**Adjusting biaxial strain in the (100) plane to reach a target density in BaSrTi2O6 (P4/mmm)**

At which biaxial strain in the (100) plane does BaSrTi2O6 (P4/mmm) have a density of 5.595 g/cm³, to within 0.010 g/cm³? Calculations with rigid-ion Morse in LAMMPS are used to answer this. For now, the runs are limited to the settings -1.2, 0, +1.2 and +2.4 %.

The first run, at 0 %, gives 5.558 g/cm³. Our value at this stage is too low, and stretching a crystal usually lowers its density. The next setting is therefore -1.2 %, with a result of 5.618 g/cm³. No available setting gives a result within the tolerance. The target 5.595 g/cm³ falls between the results for -1.2 % and 0 %, two neighbours, and -1.2 % comes closest at 5.618 g/cm³. Interpolating in a straight line gives about -0.7 %.